I looked for a transverse speed of sound of 3.2 km/s, within 0.1 km/s, among 11 crystals that contain aluminium. Each candidate was calculated in turn, using PET-OMat-S in UPET. Earlier calculations give the mean nearest-neighbour distance for each candidate:

| candidate | mean nearest-neighbour distance (Å) |
|---|---|
| Al3GaSbAs3 (Imm2) | 2.51 |
| ScAl2B5N8 (Cm) | 1.66 |
| Al3SbAsP (P3m1) | 2.47 |
| Al3In3SbAs2P3 (Pm) | 2.50 |
| Al2GaIn5Te8 (C2) | 2.85 |
| AlIn2BiAs2 (Cm) | 2.61 |
| Al6Co (Immm) | 2.65 |
| Eu2AlHg (Heusler) | 3.34 |
| Al2NiCu2Rh3 (Fmm2) | 2.58 |
| NbAl2Ni (I-4m2) | 2.70 |
| AlCuIrRu (P4mm) | 2.57 |

I chose by mean nearest-neighbour distance. In earlier results for crystals that contain aluminium, crystals with a larger mean nearest-neighbour distance mostly have a lower transverse speed of sound.

First up was Al2NiCu2Rh3. The result was 2.5 km/s.

The result was below the target. So I went to a smaller mean nearest-neighbour distance and chose Al3SbAsP (2.47 Å). That gave 3.2 km/s.

This one fits, so I stopped here.